### Finding the strain along [100] under uniaxial stress that gives SiGe3O8 (C2/m) a set band gap

For SiGe3O8 (C2/m), we search for the strain along [100] under uniaxial stress that brings the band gap to 2.24 eV. A result within 0.01 eV counts as a match. The method is PBEsol, and the program is GPAW. The runs are limited to -2.4, -1.6, -0.8 and 0 %.

The first result, at -0.8 %, is 2.14 eV.

This is below the target. We cannot yet tell which way to move. A second run at -2.4 % gives 2.24 eV.

This result is within the tolerance. The search took two runs in total.